At what pressure does the density of ZnCd5SeS5 (P3m1) come to 5.006 g/cm³, within 0.006 g/cm³? I answered this with PET-OMAD-S calculations in UPET. It should be said that runs could only be carried out at 0, 0.5, 1 and 1.5 GPa, and no intermediate settings were considered.

A first run was made at 0 GPa, and the result is 4.926 g/cm³.

It is known that pressure raises the density. As the result up to this point was too low, this pointed towards 0.5 GPa, which gave 4.966 g/cm³.

A linear estimate from the last two runs puts the target at roughly 1.00 GPa, so the next run was at 1 GPa, the closest setting available. It gives 5.006 g/cm³.

This is within the tolerance, so the search ended here.